## The pressure at which WMoSe3S (P2_1/m) reaches a given lattice parameter b

The question here is what pressure brings the lattice parameter b of WMoSe3S (P2_1/m) to 3.271 Å, within 0.001 Å. Runs with rev-vdW-DF2 in VASP are used to find it. The data set contains runs for 0, 0.5, 1 and 1.5 GPa, and for no other settings.

The first run, at 1 GPa, gives 3.260 Å. The value so far is too low. Since pressure usually shortens the lattice parameters, the next run uses 0.5 GPa, which gives 3.265 Å. Drawing a straight line through the last two results puts the target near -0.10 GPa. The closest setting that can be used is 0 GPa, and it gives 3.270 Å. That lies close enough to the target of 3.271 Å, so no further runs are needed.